The aim is to find the biaxial strain in the (001) plane at which the density of LuAl3 (Cu3Au type) reaches 5.74 g/cm³, within 0.01 g/cm³. Calculations with PET-OMAD-S in UPET are used to answer this. Because the runs were restricted to -1, 0, +1 and +2 %, intermediate settings are not considered here.

At 0 %, the initial calculation yields 5.92 g/cm³.

It is known that stretching a crystal usually lowers its density. With the current value too high, the search therefore continues at +2 %, where the result is 5.74 g/cm³.

The result is close enough to the target value of 5.74 g/cm³, so the search ends after two runs.